# Selecting from crystals that contain nickel a crystal with a chosen elastic constant C12

Here the search runs over 8 crystals that contain nickel. The aim is an elastic constant C12 of 263.1 GPa, within 6.0 GPa, and each candidate is calculated separately with LDA in VASP. Previous calculations provide the formation energy for all candidates. They are shown in the table that follows.

| candidate | formation energy (eV/atom) |
|---|---|
| Ga2NiRu (P4/mmm) | −0.40 |
| Al5Ni2Cu2Pt (P3m1) | −0.52 |
| NbNiWMo (F-43m) | 0.12 |
| FeNiPt2 (P4/mmm) | −0.14 |
| Ni2AuSn (Heusler) | −0.17 |
| YNi2 (cubic Laves) | −0.47 |
| Mn2FeNi (P4/mmm) | −0.03 |
| CoNiSiGe (P4mm) | −0.40 |

Earlier results for crystals that contain nickel show that those with a higher formation energy mostly have a higher elastic constant C12. This guides the choice of the next candidate.

The first candidate is Ga2NiRu, whose elastic constant C12 comes out as 176.9 GPa. Since the value is too low, the next candidate is Mn2FeNi, with a higher formation energy of −0.03 eV/atom. Its result is 260.2 GPa. This crystal satisfies the search, which ends here after two runs.